Calculations with r2SCAN in the unnamed plane-wave code are used to find out at which thickness of a hydrogen-capped film with (10-10) faces the ionisation energy of Ge3Sn (P-3m1) equals 4.53 eV, to within 0.03 eV. Calculations are possible at 3.6, 7.2, 10.8 and 14.4 Å. Settings in between these values are not covered.

A first run is made at 10.8 Å. It gives 4.39 eV.

The value is too low. Since one run alone does not tell which direction raises it, a second run follows at 7.2 Å, giving 4.54 eV. With this result inside the tolerance, the workflow stops, having used two runs in total.